**Setting the formation energy of Ga5InAs3P3 (Pm) through the choice of share of As replaced by Sb**

Find the share of As replaced by Sb for which the formation energy of Ga5InAs3P3 (Pm) is -0.27 eV/atom, to within 0.01 eV/atom. The formation energy comes from PBEsol calculations in VASP. The available settings are 0, 33.3, 66.7 and 100 %. There are no runs at any other setting.

We start at 100 %. That gives -0.19 eV/atom. Too high at an extreme setting means the search can only move one way. The next run uses 33.3 % and returns -0.27 eV/atom. Inside the tolerance. The search finishes after two runs.